Here we're looking for the biaxial strain in the (001) plane that gives LiNbO3 (C2/m) a minimum direct gap of 3.606 eV, within 0.008 eV. The calculations are done with PBE in VASP 6.6.1. Keep in mind that the choices are -1, 0, +1 and +2 %. We can't do a run at any other setting.

At -1 %, the result is 3.764 eV. Too high on the first try, and that was at the end of the range, so there is nothing further in that direction. We go to +1 %, which comes out at 3.680 eV. From a straight line through the last two runs, the target should be around +2.8 %. We run at +2 %, the nearest available setting, and get 3.603 eV. So we're within the tolerance, and that ends the search.